Calculations with HSE06, performed in the unnamed plane-wave code, are used to determine the biaxial strain in the (001) plane at which CdO (rock salt) attains a minimum direct gap of 2.267 eV, within 0.006 eV. No settings other than -2, -1, 0 and +1 % are accessible to calculation.

Starting at +1 %, the calculation gives 2.181 eV. The value from the first run was too low, and that run already used an extreme setting. So the search can only go one way. -1 % comes next and gives 2.280 eV. The target lies between the results at -1 % and +1 %, so the next run is made at 0 %, between them. It gives 2.264 eV. This result lies within the tolerance, and the search ended. Interpolation between the runs places exactly 2.267 eV at about -0.19 %.